The question is at which biaxial strain in the (010) plane the in-plane stress of Tl2BiSbSe4 (C2/m) reaches -0.85 GPa, within 0.20 GPa. Calculations with PBEsol in VASP 6.6.1 provide the answer. Only the settings -2, -1, +1 and +2 % can be examined, as the runs are restricted to these values.

A first run at +1 % produces 0.78 GPa.

Because more stretching needs more tensile stress, a result that is too high points to the side of the range where -1 % lies, and the run at that setting gave -0.85 GPa.

This is close enough to the target of -0.85 GPa, and the search ended after two runs.